The aim is to find the strain along [0001] under uniaxial stress that brings the mean nearest-neighbour distance of MgZnO2 (R-3m) to 2.139 Å, to within 0.001 Å. Each run is a calculation with PBE in VASP. Calculations are available only at -1.2, 0, +1.2 and +2.4 %.

At 0 %, the first calculation gives 2.135 Å. So far the value is too low. It is known that stretching a crystal usually moves its atoms apart, and this points to +2.4 % as the next setting. The calculation there gives 2.144 Å. A linear estimate from the two latest runs gives about +1.1 %. Running at +1.2 %, the closest available setting, yields 2.139 Å. Since the value is now within the tolerance, no further runs are needed. The search took three runs in all.